# Controlling the in-plane stress of SiGe (Pmma) with the biaxial strain in the (001) plane

Our aim is an in-plane stress of 0.632 GPa for SiGe (Pmma), within 0.100 GPa, by choosing the biaxial strain in the (001) plane. We find the right setting through PET-OMat-S calculations done with UPET 0.3.1. The settings open to us are limited to -1, -0.5, +0.5 and +1 %, so only these can be considered.

We begin at +1 %, which gives 1.359 GPa.

The result is too high. Physics helps with the next choice here: more stretching needs more tensile stress. Following this, we move to −0.5 %, which gives −0.688 GPa.

A linear estimate from the last two runs points to about +0.47 %. The nearest setting we can use is +0.5 %, and it gives 0.683 GPa.

This is within the tolerance, so the search ends here.